Using VASP 6.6.1 with LAK, we calculate the ionisation energy of 13 films with (0001) faces one at a time, until one reaches 8.858 eV within 0.100 eV. The crystal structures were not relaxed with the same method. That step had already been done with PBE.

Earlier calculations provide the band gap of every candidate, which we collect here.

\begin{tabular}{lrrr}
\hline
candidate & crystal structure & film & band gap (eV) \\
\hline
Lu2SO2(0001) & – & 12 Å, S at the surface & 2.908 \\
Mg2TiGeO6(0001) & – & 9 Å, Ge at the surface & 3.946 \\
Ge(0001) & P6\_3/mmc & 13.3 Å, H-capped & 0.689 \\
Mg2TiSnO6(0001) & – & 9 Å, Sn at the surface & 2.541 \\
Lu2O3(0001) & – & 12 Å, O at the surface & 4.524 \\
MgTiO3(0001) & – & 9 Å, Ti at the surface & 2.724 \\
SiO2(0001) & P3\_221 & 7.4 Å & 4.072 \\
Sn3N4(0001) & P6\_3/m & 3.5 Å & 1.440 \\
Lu2SeO2(0001) & – & 12 Å, Se at the surface & 1.523 \\
Mg2TiSiO6(0001) & – & 9 Å, Si at the surface & 4.014 \\
Si3N4(0001) & P6\_3/m & 4.4 Å & 1.659 \\
Al2O3(0001) & R-3c & 8.7 Å & 5.442 \\
Rh2S3(0001) & R-3c & 10.6 Å & 0.621 \\
\hline
\end{tabular}

Earlier results for films with (0001) faces show that those with a larger band gap mostly have a higher ionisation energy. We use this to guide the choice of candidates. Our starting candidate is Sn3N4(0001). Its ionisation energy turns out to be 6.313 eV. This is too low, so we turn to a crystal with a larger band gap: SiO2(0001), whose band gap is 4.072 eV. It gives 8.815 eV. This is close enough to the target, so we have found the crystal in question.